This entry searches 9 crystals that contain carbon for one whose density is 4.536 g/cm³ to within 0.300 g/cm³. Candidates are calculated one after another with LDA, using GPAW 26.7.0.

The candidates are listed below together with their known mean atomic mass.

| candidate | structure | mean atomic mass (u) |
|---|---|---|
| TiAlWC | P-6m2 | 68 |
| SiGe5C2 | P3m1 | 52 |
| Ge3C | P3m1 | 57 |
| Hf3CN2 | P-3m1 | 96 |
| TiSi3C4 | P3m1 | 23 |
| WBC | P-6m2 | 69 |
| Ge2PbC | P3m1 | 91 |
| Si7PbC8 | F-43m | 31 |
| MoBC | P-6m2 | 40 |

Within crystals that contain carbon, previous results suggest that a higher mean atomic mass usually comes with a higher density, so the mean atomic mass serves as a guide. First to be calculated is Hf3CN2, which comes out at 13.908 g/cm³. As the result is too high, the search moves to a lower mean atomic mass and takes TiSi3C4 (23 u), which comes out at 3.469 g/cm³. A straight line through the last two results puts the target at a mean atomic mass of about 30 u. Of the candidates left, Si7PbC8 comes nearest, at 31 u, and gives 4.724 g/cm³. With this the result falls inside the tolerance, which identifies the crystal that was looked for.